## Finding a crystal with a given transverse speed of sound among crystals of two elements

Here we search 13 crystals of two elements for one whose transverse speed of sound comes to 3.06 km/s within 0.07 km/s. Calculations with PET-OMat-S in UPET 0.3.1 are run for one candidate at a time.

We begin with what earlier calculations tell us: the volume per atom of every candidate, shown in the table below.

```
candidate     structure  volume per atom (Å³)
CoAu3        Cu3Au type                 16.54
Ti2Ni      antifluorite                 16.64
Cu3N          ReO3 type                 13.84
NbIr3        Cu3Au type                 15.16
MnFe2              Fmmm                 11.23
IrSb3              Im-3                 25.92
Cu3Ge        Cu3Au type                 12.79
Ni2Mo              Immm                 12.27
ZrNb2       cubic Laves                 20.37
SnAs          rock salt                 24.35
RhW              P4/mmm                 14.95
Fe4Ni              Fmmm                 11.42
Ni3Ru              R-3m                 11.71
```

Among crystals of two elements, earlier results show that the transverse speed of sound is mostly lower when the volume per atom is larger. This guided which candidate we tried. First we calculate Ti2Ni, which gives 1.43 km/s. That lies below the target, so we move to MnFe2, which has a smaller volume per atom of 11.23 Å³. The calculation gives 3.10 km/s. So this is the crystal that was sought, and the search ends at this point.